Adjusting the share of I replaced by F to reach a required longitudinal speed of sound of NaI (rock salt)

The aim is to find the share of I replaced by F that brings the longitudinal speed of sound of NaI (rock salt) to 2.797 km/s, with a tolerance of 0.100 km/s. Runs were done with PBEsol in VASP. Apart from 0, 25, 50, 75 and 100 %, no settings are accessible to the runs.

The first run, at 100 %, gives 5.749 km/s.

75 % was taken next, giving 4.080 km/s. This follows because the first run, made at an extreme setting, was too high, so only settings on one side were left.

The linear estimate based on the last two points is about 56 %. Since 50 % is the nearest setting that can be used, it was run next and yields 3.403 km/s.

From a straight line through the two most recent results, the target should be met near 28 %. The run was made at 25 %, the nearest possible setting, giving 3.042 km/s.

A straight line through the last two runs reaches the target at about 8 %. The nearest available setting is 0 %, which gives 2.775 km/s.

The target of 2.797 km/s is thus met within tolerance, and the search stops here.